### Control of the mean nearest-neighbour distance of BaZrO3 (cubic perovskite) by biaxial strain in the (111) plane

Using LAMMPS with rigid-ion Morse, we search for the biaxial strain in the (111) plane that brings the mean nearest-neighbour distance of BaZrO3 (cubic perovskite) to 2.272 Å within 0.002 Å. Calculations are available only at -2, -1, 0, +1 and +2 %.

A first calculation at -1 % yields 2.260 Å. The result so far is too low. Given that stretching a crystal usually moves its atoms apart, 0 % is run next and yields 2.272 Å. This satisfies the tolerance, and the search is complete after two runs.